To find the pressure that gives Ce3Ga (Cu3Au type) a lattice parameter a of 4.469 Å (within 0.002 Å), I ran a series of LDA calculations in VASP 6.6.1. Runs can be set up at 0, 0.5, 1, 1.5 and 2 GPa, but not at any setting other than these.

At 1.5 GPa the result is 4.443 Å. So far the result is too low, and because pressure usually shortens the lattice parameters, the search moves to 1 GPa. That run gives 4.453 Å. Fitting a straight line to the last two runs gives roughly 0.20 GPa. Taking the nearest available setting, 0 GPa, the result is 4.474 Å. The target lies between the results at 0 GPa and 1 GPa, so the next run is at 0.5 GPa, between the two. It gives 4.463 Å. Between the neighbouring settings 0 GPa and 0.5 GPa the result passes through 4.469 Å, but neither run lands within tolerance, so no setting qualifies. The nearest is 0 GPa, giving 4.474 Å. A linear estimate between the two places the target near 0.23 GPa.